Screening of crystals of four elements for a target effective hole mass

I wanted to find out which of 8 crystals of four elements had an effective hole mass of 2.01 mₑ, within 0.08 mₑ. The candidates were calculated one at a time with PBE in the unnamed code.

Earlier calculations had given the band gap for each candidate, as shown in the following table.

| candidate | structure | band gap (eV) |
|---|---|---|
| CaZr2PbO6 | Cmmm | 2.980 |
| ScBS2O | Cc | 2.122 |
| GaCuSeS | Cc | 0.338 |
| RbKLa2S4 | C2/m | 2.685 |
| Y2ScInN4 | I4/mmm | 0.487 |
| Zn3Be2Te3Se2 | R3m | 0.821 |
| LiSiNO | Pca2_1 | 5.296 |
| KIn2AgS4 | I-4 | 0.922 |

Earlier results showed a trend for crystals of four elements: those with a larger band gap mostly had a larger effective hole mass. This guided which candidate was tried. The first candidate was Zn3Be2Te3Se2, with a calculated effective hole mass of 0.28 mₑ. Since the result was below the target, I moved to a larger band gap and took CaZr2PbO6 (2.980 eV). This gave 0.54 mₑ. This was too low, so a crystal with a larger band gap was chosen next: LiSiNO, whose band gap was 5.296 eV. It gave 2.22 mₑ. After three runs, the search ended without a match. Based on the results so far and the rule that guided the search, the wanted crystal should have had a band gap between 2.980 eV and 5.296 eV, but none of the untried candidates fell in that range. The closest result was that of LiSiNO, at 2.22 mₑ.